We are looking among 12 crystals of space group Cm for one with a linear thermal expansion coefficient at 300 K of 15.3 ×10⁻⁶/K, to within 0.5 ×10⁻⁶/K. Each candidate is calculated separately with PET-OMAD-S in UPET 0.3.1. From earlier calculations we already know the bulk modulus of every candidate. Here they are:

| candidate | bulk modulus (GPa) |
|---|---|
| ZnCd3Se4 | 53.0 |
| Mg3ZnO4 | 122.5 |
| Cd3HgS4 | 59.9 |
| Ba2Mg4Sb3As | 38.8 |
| GaInN2 | 151.1 |
| Al2GaSb2P | 58.6 |
| GaIn3N4 | 138.1 |
| ScGaN2 | 151.7 |
| MgZnO2 | 128.6 |
| CsRb3Pd2C4 | 33.2 |
| B4PN3 | 276.4 |
| Cd2TeS | 47.8 |

To pick candidates we lean on earlier results for crystals of space group Cm: those with a higher bulk modulus mostly have a smaller linear thermal expansion coefficient at 300 K.

Our first calculation is for Cd3HgS4: 2.1 ×10⁻⁶/K.

That is too low, so next we take a crystal with a lower bulk modulus: CsRb3Pd2C4, whose bulk modulus is 33.2 GPa. It gives 24.5 ×10⁻⁶/K.

Fitting a straight line to the last two results gives an estimated bulk modulus of 44.2 GPa. Cd2TeS, at 47.8 GPa, is the best match left. It yields 4.6 ×10⁻⁶/K.

A straight line through the last two results puts the target at a bulk modulus of about 39.9 GPa. Of the candidates left, Ba2Mg4Sb3As comes nearest (38.8 GPa), and it gives 14.1 ×10⁻⁶/K.

Closing this search with no result. The bulk modulus we need lies between 33.2 GPa and 38.8 GPa, judging from the results and from the rule we used to choose candidates. There is no candidate left untried in that range. Our best result was 14.1 ×10⁻⁶/K, obtained for Ba2Mg4Sb3As.